Searching sheets that contain copper for a wanted ionisation energy

Task: among 9 sheets that contain copper, find one with an ionisation energy of 5.7 eV, within 0.1 eV. Each candidate is calculated separately with PBE+D3(BJ) in GPAW. Before starting, look at the mean nearest-neighbour distance of the candidates, which earlier calculations provide:

```
candidate,form,mean nearest-neighbour distance (Å)
InCuP2Se6,single layer,2.32
CuI,5 layers,2.66
CuCl,2 layers,2.17
CuAgF4,2 layers,1.91
Cu2WSe2S2,2 layers,2.30
AlCuI4,single layer,2.76
CuTe2Cl,3 layers,2.44
LiCuBr2,single layer,2.50
CuAgI2,single layer,2.72
```

Earlier results for sheets that contain copper show that those with a larger mean nearest-neighbour distance mostly have a lower ionisation energy, and this guides the choice.

The first candidate is CuTe2Cl, with an ionisation energy of 5.0 eV. That is too low, so the next candidate should have a smaller mean nearest-neighbour distance: Cu2WSe2S2, with 2.30 Å. It gives 5.4 eV. From a linear estimate based on the last two results, the target lies near a mean nearest-neighbour distance of 2.19 Å. We take CuCl (2.17 Å) and get 5.8 eV. The search among the candidates therefore ends with this crystal, whose result lies within the tolerance.